The question is which of 11 crystals of space group I4mm that contain carbon has a density of states near the Fermi level of 0.316 states/eV per atom, within 0.010 states/eV per atom. The density of states near the Fermi level is calculated for one candidate at a time with PBE in VASP. Here are the values of volume per atom for the candidates, all from earlier calculations:

```
candidate   volume per atom (Å³)
TiTa3VC5                    10.7
HfTaNbC3                    11.6
Hf2TiC2N                    11.6
Hf2NbC2N                    11.8
Zr2V3C2N3                   10.5
TaNbWC3                     11.0
Nb2VCN2                     10.4
HfNb2CN2                    11.3
Zr2Ta3C2N3                  11.6
HfTaWC3                     11.3
Zr2Nb3C2N3                  11.6
```

Since earlier results for crystals of space group I4mm that contain carbon show that a larger volume per atom mostly comes with a lower density of states near the Fermi level, that relation is used to decide which candidate to try.

The first candidate is Hf2NbC2N, and its density of states near the Fermi level comes out at 0.293 states/eV per atom. As the result lies below the target, the search continues with HfTaNbC3, where the volume per atom is smaller at 11.6 Å³, and obtains 0.320 states/eV per atom. That matches the target of 0.316 states/eV per atom, and the search ends after two runs.